Tuning the strain along [001] under uniaxial stress to reach a chosen phonon-limited hole mobility at 300 K along the stress in BAs (zinc blende)

Take BAs (zinc blende). We change its strain along [001] under uniaxial stress until the phonon-limited hole mobility at 300 K along the stress is 3936 cm²/(V s), within 300 cm²/(V s). The calculations are PBEsol, done in Quantum ESPRESSO. Mobilities combine HSE06 bands (VASP) with GGA electron–phonon couplings (Quantum ESPRESSO). The catch is that runs exist for 0, +0.8, +1.6 and +2.4 % and for nothing in between.

Start with 0 %. The value comes out at 2125 cm²/(V s). At the extreme setting used first, the computed value is too low. The remaining settings lie on a single side, and +0.8 % is taken next. It gives 3162 cm²/(V s). From a straight line through the last two runs, the target sits at roughly +1.40 %. Running at +1.6 %, the closest option, gives 4460 cm²/(V s). So no available setting meets the target of 3936 cm²/(V s). The neighbours +0.8 % and +1.6 % bracket it. Both results miss the tolerance. The nearer one is +1.6 %, giving 4460 cm²/(V s). A linear estimate puts the target at about +1.28 %.

Every run described above is in the next table. The rows follow the order of the runs.

```
strain (%)  phonon-limited hole mobility at 300 K along the stress (cm²/(V s))
0                                                                         2125
0.8                                                                       3162
1.6                                                                       4460
```